### Data on Cs2InCuI6 (Fm-3m): maximum zone-centre phonon frequency without LO shift versus pressure

Calculations with PBE in the unnamed plane-wave code were used to determine at which pressure the maximum zone-centre phonon frequency without LO shift of Cs2InCuI6 (Fm-3m) comes to 120.6 cm⁻¹, within 2.0 cm⁻¹. Runs are available at 0, 1, 2 and 4 GPa and at no other settings, which means the setting in question can only be one of these.

The search begins at 0 GPa, where the result is 110.8 cm⁻¹. With the first run placed at an extreme setting and its result too low, the remaining choices all lay on one side of it. The search therefore continued with 1 GPa, and the result there was 121.4 cm⁻¹.

Since the value is within the tolerance, the search ends at this run, having used two runs in total. By interpolation between the runs, exactly 120.6 cm⁻¹ would fall at about 0.92 GPa.